The question is which of 12 niobium-doped crystals that contain oxygen has a change in volume per atom of 1.765 %, within 0.100 %. The change in volume per atom is calculated with r2SCAN in the unnamed code, one candidate at a time. For each candidate, the distance to the site's neighbours had already been calculated. These values are as follows.

| candidate | crystal structure | defect | mean distance to neighbours (Å) |
|---|---|---|---|
| BaSrZr2O6 | I-42m | Nb-doped, cell of 40 atoms | 2.0401 |
| ZrO2 | P4_2/nmc | Nb-doped, cell of 24 atoms | 2.0042 |
| Bi2SeO2 | I4/mmm | Nb-doped, cell of 25 atoms | 2.1070 |
| TiO2 | I4/m | Nb-doped, cell of 36 atoms | 1.9003 |
| ZrTi3O8 | Pm | Nb-doped, cell of 24 atoms | 1.9372 |
| LaYTa2O8 | C2 | Nb-doped, cell of 48 atoms | 1.8922 |
| Ba3ZrHf2O9 | P4/mmm | Nb-doped, cell of 30 atoms | 2.0545 |
| YTaO4 | C2/c | Nb-doped, cell of 24 atoms | 1.8935 |
| LaVO4 | P2_1/c | Nb-doped, cell of 24 atoms | 1.8510 |
| SnSiO4 | Cmmm | Nb-doped, cell of 24 atoms | 2.0320 |
| Ba2TiSnO6 | Fm-3m | Nb-doped, cell of 40 atoms | 1.9962 |
| Ti4O5 | I4/m | Nb-doped, cell of 36 atoms | 2.1477 |

Among niobium-doped crystals that contain oxygen, a larger distance to the site's neighbours has in earlier results mostly gone with a smaller change in volume per atom, which served as a guide in choosing the next candidate.

1. A calculation for Nb-doped BaSrZr2O6, the first candidate, yields −0.698 %.
2. As the value is below the target, Nb-doped LaYTa2O8 is chosen next for its smaller distance to the site's neighbours of 1.8922 Å, and it gives 0.077 %.
3. The result lies below the target, and the search moves to a smaller distance to the site's neighbours. For Nb-doped LaVO4 (1.8510 Å) the calculation yields 1.710 %.

This crystal is therefore the one that was sought, and the search ended there.